## Choosing the biaxial strain in the (0001) plane that gives HfSiC2 (R3m) a wanted minimum optical phonon frequency

We want the biaxial strain in the (0001) plane at which HfSiC2 (R3m) has a minimum optical phonon frequency of 134.85 cm⁻¹, give or take 0.50 cm⁻¹. To find it we run PBE calculations with VASP. Keep in mind, though, that runs are possible at 0, +0.75, +1.5 and +2.25 % and nowhere in between.

Beginning at 0 %, the result is 131.12 cm⁻¹. An extreme setting was tried first, and its value is too low. The search therefore moves to the remaining side, starting with +1.5 %, which yields 137.87 cm⁻¹. A straight line through the last two runs reaches the target at about +0.83 %. The nearest setting we can use is +0.75 %, and it gives 134.63 cm⁻¹. That is close enough, and with three runs made the search is finished.